The question was which of 11 crystals of two elements would give a density of 3.23 g/cm³, with a tolerance of 0.30 g/cm³. Candidates were calculated one after the other with MACE-MPA-0 in MACE 0.3.16.

For all candidates, the mean atomic mass was available in advance, as listed in the following table.

```
candidate  structure  mean atomic mass (u)
CuRu            P3m1                  82.3
NbAs2         I4/mmm                  80.9
NiRu       CsCl type                  79.9
Ag2S            Cmce                  82.6
NbRu       NiAs type                  97.0
Si3C2           C2/m                  21.7
TaMo3           R-3m                 117.2
Cu3Ir           Pmm2                  95.7
FeSb2           Fmmm                  99.8
HfAl          P4/mmm                 102.7
MgO             R-3m                  20.2
```

Earlier results for crystals of two elements showed that those with a higher mean atomic mass mostly had a higher density, and this guided the choice of candidates. The calculation for the first candidate, CuRu, gave 10.40 g/cm³. Because the last result was too high, MgO, with a lower mean atomic mass of 20.2 u, was calculated next and gave 3.45 g/cm³. This was the crystal we had been looking for, and the search ended there.